Searching among films with (11-20) faces for a target surface energy

Among 11 films with (11-20) faces, one is sought with a surface energy of 2.2 J/m², within 0.1 J/m². Since each surface energy must be calculated with EAM in LAMMPS 22 Jul 2025, the candidates are taken one by one. The table below lists the mean nearest-neighbour distance of every candidate, taken from earlier calculations.

| candidate | crystal structure | film | mean nearest-neighbour distance (Å) |
|---|---|---|---|
| AuPt(11-20) | WC type | 8.3 Å | 2.67 |
| NiAg(11-20) | WC type | 6.7 Å | 2.54 |
| AuPd(11-20) | R-3m | 8.4 Å | 2.70 |
| CoCuAg(11-20) | P3m1 | 5.3 Å | 2.50 |
| Ni2Pd(11-20) | P-3m1 | 5.2 Å | 2.49 |
| Ag3Au(11-20) | R-3m | 8.6 Å | 2.78 |
| CoCuPt(11-20) | P3m1 | 4.0 Å | 2.51 |
| Al3Ag(11-20) | P-6m2 | 10.1 Å | 2.77 |
| Re(11-20) | hcp | 9.6 Å | 2.69 |
| CoCu2(11-20) | CdI2 type | 6.2 Å | 2.48 |
| Al2CuAg(11-20) | R3m | 5.8 Å | 2.63 |

The choice is guided by earlier results for films with (11-20) faces, which show that those with a larger mean nearest-neighbour distance mostly have a lower surface energy. We begin with CoCuPt(11-20), which gives 2.5 J/m². Since the value lies above the target, Al2CuAg(11-20) follows, with its larger mean nearest-neighbour distance of 2.63 Å. It yields 1.2 J/m². From the last two results, a linear estimate places the target near a mean nearest-neighbour distance of 2.54 Å. NiAg(11-20), with 2.54 Å, is the nearest candidate left and gives 1.2 J/m². In total, three runs were carried out. Their results, like the rule used to choose candidates, indicate that the wanted crystal should have a mean nearest-neighbour distance between 2.51 Å and 2.54 Å. Since no untried candidate lies within these bounds, the search stops at this point. The nearest value obtained was 2.5 J/m², for CoCuPt(11-20).